The biaxial strain in the (111) plane required for YN (rock salt) to have a density of 6.02 g/cm³, within a tolerance of 0.01 g/cm³, is found through a series of WC calculations in GPAW 26.7.0. Runs can be carried out at -1.5, -1, -0.5 and 0 %, and at no other setting.

At -1 %, the initial run gives 6.07 g/cm³.
Physical reasoning fixes the next step. The present value is too high, and stretching a crystal usually lowers its density, so the search continues with 0 %, giving 5.98 g/cm³.
A linear estimate from the last two results places the target near -0.44 %. The closest setting available, -0.5 %, yields 6.03 g/cm³.
This is within the tolerance, and the search ends after three runs.